At which pressure does the volume per atom of Sr2TiO4 (I4/mmm) come to 13.047 Å³, within 0.040 Å³? This is determined below with rigid-ion Morse in LAMMPS 22 Jul 2025. The settings considered here are restricted to 0, 2, 4, 6 and 8 GPa.

Starting at 0 GPa, the calculation gives 13.840 Å³.

It is known that pressure lowers the volume per atom. With the current value too high, the calculation was therefore repeated at 2 GPa, which yielded 13.617 Å³.

From a straight line through the two most recent results, the target is expected at about 7.1 GPa. The run is made at 8 GPa, the nearest available setting, and gives 13.059 Å³.

With this value, the target of 13.047 Å³ is met within the tolerance, so the search was ended after three runs.